This section searches for the biaxial strain in the (0001) plane that gives TiO2 (P3_221) a volume per atom of 19.81 Å³, with a tolerance of 0.02 Å³. All runs use PET-OMAD-S, as implemented in UPET 0.3.1. Calculations are available only at -0.8, 0, +0.8 and +1.6 %.

The search begins at 0 %, with a result of 19.60 Å³. It is known that stretching a crystal usually gives it more volume. With the value so far too low, the search moves to +1.6 %, which yields 19.80 Å³. This meets the target of 19.81 Å³ within the tolerance, and no further runs are needed.